### Tuning the Young's modulus of SiS2 (I-42d) by changing the share of S replaced by Se

Our goal was a Young's modulus of 34.65 GPa, within 0.50 GPa, for SiS2 (I-42d). The question was which share of S replaced by Se gave this, and we found out by calculation with PBE in GPAW. We could only run calculations at 0, 25, 50, 75 and 100 %, so we limited the search to these settings.

We started at 25 % and got 41.90 GPa. Too high. One run did not tell us the direction, so we made a second one at 50 % and got 39.56 GPa. The value moved toward the target but did not reach it. We went further to 75 %, which gave 36.95 GPa. From the last two points, a straight line gave about 97 % for the target. The nearest available setting was 100 %. It gave 34.73 GPa. That was close enough, and the search ended here.